Worked example: the share of Ag replaced by Au at which Ag (fcc) reaches a given density

For Ag (fcc) we seek the share of Ag replaced by Au that brings its density to 10.73 g/cm³, allowing a tolerance of 0.40 g/cm³. The calculations are run with PBEsol in the unnamed code. It should be borne in mind that the computations are limited to 0, 25, 50, 75 and 100 %.

We begin at 75 % and obtain 17.19 g/cm³. The value is above the target. One run alone does not show the direction to move in, so we try 100 % next and obtain 19.22 g/cm³. The last step went the wrong way, so the next run is on the other side, at 50 %. It gives 15.10 g/cm³. We moved in the right direction but fell short, and the next run is therefore at 25 %. It yields 12.95 g/cm³. Not far enough yet, although the direction is right. A run further on, at 0 %, returns 10.76 g/cm³. That result is close enough to the target of 10.73 g/cm³, and the search ends after five runs.